## Target basal-plane phonon-limited resistivity at 300 K of TaN (P-62m) and the corresponding pressure

For TaN (P-62m), the pressure that brings the basal-plane phonon-limited resistivity at 300 K to 10.3 μΩ cm within 0.1 μΩ cm was sought through calculations with PBEsol in the unnamed plane-wave code. Runs are restricted to the settings 0, 3, 6 and 9 GPa.

Initially, a value of 10.0 μΩ cm was obtained at 6 GPa. As the value was too low and the direction of change was not yet known, a second run was made at 0 GPa. It gave 10.6 μΩ cm. A linear estimate from the last two runs places the target near 3.0 GPa. The run was made at 3 GPa, the closest setting available, and gave 10.3 μΩ cm. This result is within the tolerance, so the search was concluded.